### Selection of a crystal with a specified maximum zone-centre phonon frequency without LO shift from crystals that contain lutetium

The search concerned 10 crystals that contain lutetium. A maximum zone-centre phonon frequency without LO shift of 739.9 cm⁻¹, with a tolerance of 40.0 cm⁻¹, was to be found, and the candidates were calculated one at a time at the r2SCAN level with the unnamed code. The bulk modulus of each candidate is known from earlier calculations and is listed below.

```
candidate              bulk modulus (GPa)
LuNbSiGeO8 (I-4m2)                  215.4
LuH2 (fluorite)                      97.3
LuIn3 (Cu3Au type)                   62.1
LuYTa2O8 (C2)                       169.0
LuB2 (P6/mmm)                       182.5
LuPtBi (half-Heusler)               102.8
LuHg (CsCl type)                     81.0
LuSc2AlO6 (R3)                      194.8
Lu2MgHfO6 (R3)                      152.3
LuAu (CsCl type)                    106.0
```

Earlier results for crystals that contain lutetium show that those with a higher bulk modulus mostly have a higher maximum zone-centre phonon frequency without LO shift. This is used to guide the choice of candidates.

A first calculation for LuHg gave 84.2 cm⁻¹.

Since the last result was too low, a candidate with a higher bulk modulus was taken. For LuYTa2O8 (169.0 GPa), 822.2 cm⁻¹ was obtained.

A linear estimate from the last two results indicated a bulk modulus of about 159.2 GPa. The nearest remaining candidate, Lu2MgHfO6 (152.3 GPa), yielded 673.8 cm⁻¹.

The search was ended without a match. From the results obtained so far and the rule by which the search was guided, the bulk modulus of the wanted crystal is expected to lie between 152.3 GPa and 169.0 GPa, but none of the untried candidates falls in that interval. The closest result was obtained for Lu2MgHfO6, with 673.8 cm⁻¹.